**Search for the pressure that sets the maximum atomic spin moment of Ti2NbMoO8 (C2/m)**

The aim is to find the pressure at which Ti2NbMoO8 (C2/m) has a maximum atomic spin moment of 0.649 μB, within 0.010 μB. The maximum atomic spin moment is calculated with PBEsol in Quantum ESPRESSO. Calculations are available only at 0, 2, 4 and 8 GPa.

The search begins at 0 GPa, with a result of 0.695 μB.

With the extreme setting already giving too high a value, only settings in one direction are left to test. Next is 4 GPa, with a result of 0.584 μB.

A linear estimate from the last two runs places the target near 1.7 GPa. The closest setting that can be run is 2 GPa, and it gives 0.647 μB.

This run is within the tolerance, and the search concludes after three runs.